The aim is to find, among 16 crystals of space group P4/mmm, one with a bulk modulus of 133.86 GPa (tolerance 8.00 GPa). Each candidate is calculated in turn with LDA in the unnamed plane-wave code.

From earlier calculations, the candidates have the following volumes per atom:

| candidate | volume per atom (Å³) |
|---|---|
| Sc2CoPb | 18.501 |
| Sr2TiNbO6 | 12.069 |
| Cs2TaNbO6 | 13.422 |
| CsPbBrCl2 | 35.385 |
| ZnFe2Co4Si | 10.482 |
| LaLuAl2O6 | 9.950 |
| LaScAl2O6 | 9.784 |
| Sr2TiBiO6 | 13.444 |
| Sc2CoSn | 17.602 |
| CsPbBr2Cl | 36.989 |
| LiAg | 14.172 |
| LiNiCu2 | 10.523 |
| Al3Co | 13.512 |
| Rb2TaNbO6 | 12.722 |
| LuAl2BiO6 | 9.873 |
| Ba2TiRuO6 | 12.109 |

For crystals of space group P4/mmm, earlier results mostly pair a larger volume per atom with a lower bulk modulus, and this guides the search.

1. Starting with Ba2TiRuO6, the bulk modulus comes out as 203.77 GPa.
2. Since the value is too high, we pick Sc2CoPb with its larger volume per atom (18.501 Å³) and obtain 87.09 GPa.
3. The last two results, joined by a straight line, suggest a volume per atom of roughly 15.939 Å³. The remaining candidate nearest to it, Sc2CoSn at 17.602 Å³, yields 99.01 GPa.
4. Too low. Next is Al3Co, with the smaller volume per atom of 13.512 Å³, giving 115.44 GPa.
5. Below the target, hence Cs2TaNbO6 next, whose volume per atom of 13.422 Å³ is smaller. Result: 201.73 GPa.
6. Above the target, hence Sr2TiBiO6 next, whose volume per atom of 13.444 Å³ is larger. Result: 160.79 GPa.

After six runs, the search stops without a find. Going by the results and the search rule, the volume per atom should be between 13.444 Å³ and 13.512 Å³, and none of the remaining candidates has a value in that range. The closest was Al3Co, with 115.44 GPa.